The task was to find the biaxial strain in the (100) plane at which the minimum direct gap of Ga3InSe4 (Cm) reached 1.26 eV, within 0.04 eV. This was answered with calculations using r2SCAN+D3(BJ) in VASP. Only the settings -1.6, -0.8, 0, +0.8 and +1.6 % were accessible to the calculations.

Starting at +0.8 %, the calculation returned 0.97 eV. Because the value was too low and one run could not tell the direction, the next run was placed at +1.6 %. It gave 0.79 eV. The last two runs, joined by a straight line, pointed to about -0.49 %. The next run was therefore made at -0.8 %, the nearest available setting, and gave 1.35 eV. Since the target fell between the values at -0.8 % and +0.8 %, we chose 0 %, which lies between them, and obtained 1.16 eV. We found no available setting that gave 1.26 eV within the tolerance. The target fell between the results of the adjacent settings -0.8 % and 0 %, with -0.8 % the closer at 1.35 eV. A linear estimate put the crossing near -0.42 %.